Effective electron mass across crystals that contain cadmium: searching for a target value

To find which of 13 crystals that contain cadmium has an effective electron mass of 1.11 mₑ within 0.04 mₑ, I calculated the effective electron mass for one candidate at a time with mBJ in VASP 6.6.1. The crystal structures were relaxed beforehand with PBEsol, not with the method used for these values.

Earlier calculations give the following minimum direct gaps for the candidates:

```
candidate            minimum direct gap (eV)
Mg2CdHgTe4 (Cm)                          1.8
Zn3CdO4 (P-43m)                          2.1
MgZn4CdO6 (P3m1)                         1.6
Mg3ZnCd4Te8 (I-4m2)                      2.3
CdZnS2 (P3m1)                            2.9
In2CdS4 (spinel)                         2.9
CsCdP3O6 (R3)                            5.3
In2Cd3SnO8 (Cm)                          2.0
CdCo2SnO6 (R3)                           3.0
Zn4CdSeS4 (R3m)                          3.0
CsCdAs3O6 (R3)                           4.2
Cd4Te2SeS (P3m1)                         1.4
CdHg2Se3 (Imm2)                          0.6
```

Looking at earlier results for crystals that contain cadmium, the ones with a larger minimum direct gap mostly show a larger effective electron mass, so the minimum direct gap serves as a guide in the choice.

1. Starting with Mg3ZnCd4Te8, the result is 0.19 mₑ.
2. The result is below the target, so I moved to a crystal with a larger minimum direct gap, namely CsCdAs3O6 (4.2 eV). That gives 1.01 mₑ.
3. To bring the value up, the next candidate needs a larger minimum direct gap. That is CsCdP3O6, with 5.3 eV, which gives 1.13 mₑ.

So this crystal is the one, found after three runs.